## Dependence of the mean nearest-neighbour distance of Na5BrCl4 (R-3m) on biaxial strain in the (11-20) plane

The biaxial strain in the (11-20) plane is sought at which Na5BrCl4 (R-3m) has a mean nearest-neighbour distance of 2.8332 Å, with a tolerance of 0.0020 Å. Calculations with PBEsol in Quantum ESPRESSO 7.5 decide the question. The set of permitted settings is restricted to -1.2, 0, +1.2 and +2.4 %.

Run 1: at +2.4 %, result 2.8390 Å. Present result: too high. Relevant relation: stretching a crystal usually moves its atoms apart. Next setting: +1.2 %. Result at +1.2 %: 2.8331 Å. With this result the target of 2.8332 Å is reached within the tolerance, and the search stops. An interpolation between the runs puts the setting that gives exactly 2.8332 Å near +1.22 %.